# FeNi (R-3m): adjusting the biaxial strain in the (0001) plane to reach a given maximum atomic spin moment

The task is to find the biaxial strain in the (0001) plane at which FeNi (R-3m) has a maximum atomic spin moment of 2.556 μB, to within 0.007 μB, using calculations with PBE in VASP. Keep in mind that runs are available only at -1.6, -0.8, 0, +0.8 and +1.6 %, so the answer has to be one of these values.

As a starting point we take +0.8 %, and the result is 2.587 μB. That is above the target, but one point is not enough to know in which direction to move. A second run at 0 % gives 2.551 μB. The result is within the accepted tolerance, so we can stop. An interpolation between the runs places the exact value of 2.556 μB at about +0.111 %.